At which strain along [010] under uniaxial stress does the volume per atom of ThO2 (Pnma) equal 13.272 Å³, within 0.010 Å³? The question is answered by PET-MAD-S 1.6 calculations in UPET 0.3.1. The admissible settings for a run are limited to -2, -1, 0, +1 and +2 %.

The initial run is made at 0 % and gives 13.372 Å³. At this stage the result was too high. It is known that stretching a crystal usually gives it more volume. Accordingly, the search moved to -1 %, where the calculated value was 13.333 Å³. A straight line through the last two runs reaches the target at about -2.6 %. The nearest available setting, -2 %, gives 13.277 Å³. This satisfies the tolerance. In total the search comprised three runs.

All calculations described above are summarized below in chronological order.

```
strain (%)  volume per atom (Å³)
0                         13.372
-1                        13.333
-2                        13.277
```